Among 10 crystals that contain oxygen, we want one whose bulk modulus comes to 117.1 GPa, within 5.0 GPa. The calculations use SevenNet-l3i5 in SevenNet 0.13.0, one candidate at a time.

The table below lists the volume per atom for each candidate, taken from earlier calculations.

```
candidate                  volume per atom (Å³)
Sc4PClO4 (C2/m)                           16.55
MgCdS2O8 (Amm2)                           12.53
ZrGeO4 (Cmmm)                             11.54
CaTaNO2 (P4/mmm)                          13.08
Zn2CuO3 (I4/mmm)                           9.89
Sr2Ti2O5 (P4/mmm)                         13.43
Sr2Fe2O5 (P4/mmm)                         13.28
NbRu3O8 (Cmmm)                            11.19
LaInCu2O4 (C2/m)                          16.23
LaAlO3 (cubic perovskite)                 11.07
```

To choose well, we use what earlier results show for crystals that contain oxygen, namely that a larger volume per atom mostly comes with a lower bulk modulus.

For LaInCu2O4, the first one we try, the bulk modulus is 103.2 GPa. We are below the target, which points to a smaller volume per atom. The next candidate is Sr2Ti2O5, with a volume per atom of 13.43 Å³, and it gives 116.0 GPa. So this is the crystal we were looking for, and the search stops here after two runs.